## Finding the pressure that gives Li2CN2 (I4/mmm) a chosen minimum direct gap

For Li2CN2 (I4/mmm) we are looking for the pressure that gives a minimum direct gap of 3.836 eV, with a tolerance of 0.009 eV. The calculations use PBEsol in SIESTA. Keep in mind that runs are possible only at 0, 3, 6 and 9 GPa, and at no other setting.

A first run at 0 GPa gives 3.767 eV. Starting at the edge of the available settings gave a value below what we want. Nothing lies past that edge, so the search can only continue inward, with 3 GPa. That run gives 3.807 eV. If we draw a straight line through the last two points, it hits the target near 5.2 GPa. So we run at 6 GPa, the closest available setting, and get 3.853 eV. So the search ends without a setting that works. The results for 3 GPa and 6 GPa sit on either side of 3.836 eV, and each is outside the tolerance. Of the two, 6 GPa comes closest, with 3.853 eV. Drawing a straight line between them, we would reach the target at roughly 4.9 GPa.